**Searching among crystals of space group P4/mmm for a wanted minimum direct gap**

Our question: among 11 crystals of space group P4/mmm, which one has a minimum direct gap of 2.18 eV, to within 0.10 eV? Each candidate is calculated separately with PBE in VASP. Earlier calculations give the formation energy for every candidate, as shown in the following table.

```
candidate   formation energy (eV/atom)
RbNaTa2O6                        -2.61
KCuCl2                           -0.90
CsLaNb2O7                        -2.88
Zr3SnPb2O9                       -2.42
Ba3Zr2SnO9                       -2.93
K2TaSbO6                         -2.09
KScSn2O6                         -1.81
Mg3ZnO4                          -2.37
ZrHf3O8                          -3.46
Zr2CuSbO6                        -2.00
NaLiLa2Se4                       -1.67
```

Earlier results tell us something helpful about crystals of space group P4/mmm: those with a higher formation energy mostly have a smaller minimum direct gap. We let this guide the search. Starting with Zr2CuSbO6, we get a minimum direct gap of 0.66 eV. Since the value falls short, we look for a lower formation energy. Ba3Zr2SnO9 has -2.93 eV/atom, and its result is 2.63 eV. If the formation energy and the result were linked by a straight line, the target would sit at about -2.72 eV/atom. We choose RbNaTa2O6, whose formation energy of -2.61 eV/atom is closest, and get 2.30 eV. From a linear estimate through the last two points, the target lay near a formation energy of -2.49 eV/atom. The nearest candidate left was Zr3SnPb2O9, with -2.42 eV/atom. Its result was 2.16 eV. We are now close enough to the target of 2.18 eV, and this crystal is the one we wanted.